This part concerns Ba3SrNb2O9 (P6_3/mmc). Using PBE0@PBE calculations in GPAW, I search for the biaxial strain in the (0001) plane at which its minimum direct gap is 5.90 eV, give or take 0.01 eV. For the structures I used geometries previously relaxed with r2SCAN. I have set up calculations at 0, +1, +2 and +3 % only. Settings between these values are not possible.

I started at 0 %, which gives 6.04 eV. Since the first value, taken at one end of the available settings, was too high, the remaining candidates all lie on a single side. Next comes +1 %, and it gives 5.98 eV. Drawing a straight line through the last two results, I estimate the target at roughly +2.3 %. I ran the closest available setting, +2 %, and got 5.90 eV. That is close enough to the target of 5.90 eV, and the search ends here.